We set out to find which biaxial strain in the (001) plane gives Ni3Ag3Sn2 (Pm) a mean nearest-neighbour distance of 2.6142 Å, within 0.0009 Å, by calculating with PBEsol in VASP. The calculations can only be run at a fixed set of settings, however: 0, +1, +2 and +3 %.

The first run, at 0 %, gives 2.5972 Å. Because stretching a crystal usually moves its atoms apart, a value that is too low points towards +1 %. Running that setting yields 2.6034 Å. Drawing a straight line through the two most recent results puts the target near +2.7 %. We run at +3 %, the closest setting on offer, and get 2.6144 Å. The result is within the tolerance, so the search finishes after three runs.